# Dependence of the band gap of Mg2As2O7 (C2/m) on biaxial strain in the (010) plane

For Mg2As2O7 (C2/m), the biaxial strain in the (010) plane was sought at which the band gap equals 5.76 eV to within 0.02 eV, using GPAW 26.7.0 with PBE0@PBE. All structures were relaxed beforehand with PBE, and these geometries were kept for the present calculations. No settings other than -3, -1.5, 0, +1.5 and +3 % are accessible in the calculations.

The first run, at 0 %, gave 5.84 eV.
A value above the target was obtained, and one run alone gives no direction, so -1.5 % was tried next, with the result 5.90 eV.
Joining the last two results by a straight line puts the target at roughly +2.0 %. At +1.5 %, the nearest available setting, the result was 5.75 eV.
This is within the tolerance of the target, and the search was ended after three runs.